The aim was to find the share of Te replaced by S at which CdHgTeSe (Pmm2) attained a lattice parameter b of 4.529 Å within 0.010 Å. Calculations were performed with MACE-MPA-0+D3(BJ) in MACE. Only the settings 0, 25, 50, 75 and 100 % were available for the calculations.

The first run, at 50 %, gave 4.416 Å. The result fell short of the target. Since one run could not indicate the direction, a further run followed at 75 %, which gave 4.345 Å. A straight line through the last two runs reached the target at about 10 %. The nearest available setting, 0 %, gave 4.523 Å. This value fell within the tolerance, so the search was concluded after three runs.